# Which of the crystals that contain samarium has the wanted density

The aim is to find, among 10 crystals that contain samarium, one with a density of 5.302 g/cm³, within 0.100 g/cm³. Candidates are calculated one by one with PBE in VASP. Known mean atomic mass of the candidates:

| candidate | mean atomic mass (u) |
|---|---|
| SmGaC (P4mm) | 77.4 |
| SmHfW (P-6m2) | 170.9 |
| LiSm (P4/nmm) | 78.7 |
| SmZn3I2 (P4/mmm) | 100.0 |
| SmAuSe3 (cubic perovskite) | 116.8 |
| K2Sm (P1) | 76.2 |
| SmBeB4 (P6/mmm) | 33.8 |
| Sm3H (Pm-3n) | 113.0 |
| Sm2RhB2 (P6/mmm) | 85.0 |
| SmNb (P6/mmm) | 121.6 |

The choice is guided by earlier results for crystals that contain samarium: where the mean atomic mass is higher, the density is mostly higher as well. First: LiSm. Result: 4.895 g/cm³. The result falls short of the target, so a crystal with a higher mean atomic mass follows. SmZn3I2, with 100.0 u, gives 5.344 g/cm³. This crystal meets the target of 5.302 g/cm³, and the search ends after two runs.